### Control of the maximum zone-centre phonon frequency without LO shift of Al4Sb3P (Pmm2) by the biaxial strain in the (001) plane

The maximum zone-centre phonon frequency without LO shift of Al4Sb3P (Pmm2) should reach 388.60 cm⁻¹, within 0.60 cm⁻¹. The biaxial strain in the (001) plane needed for this is found from PET-OMat-S calculations in UPET. Calculations are available only at the following settings: -1, 0, +1 and +2 %.

A first run is made at +2 %. It gives 375.93 cm⁻¹.

Since the first run sat at the edge of the available settings and fell short, the next run uses +1 % from the remaining side. The result is 380.30 cm⁻¹.

By a linear estimate, the target lies at about -0.9 %. The next run uses the nearest available setting, -1 %, and gives 388.88 cm⁻¹.

The result meets the target of 388.60 cm⁻¹ within the tolerance, so no further run is needed. The search took three runs.